For WO3 (ReO3 type), the mean nearest-neighbour distance should come to 1.852 Å, within 0.001 Å, and the task is to find the biaxial strain in the (110) plane that does this. Calculations are made with LDA in GPAW. For reference, the settings that can be run are -3, -2, -1 and 0 %. Values in between cannot be computed directly.

The run at -2 % comes out at 1.862 Å.

So far the result is too high. It is known that stretching a crystal usually moves its atoms apart. That points to -3 % as the next setting, and it gives 1.852 Å.

The target of 1.852 Å is now met within the tolerance, so the search ends after two runs.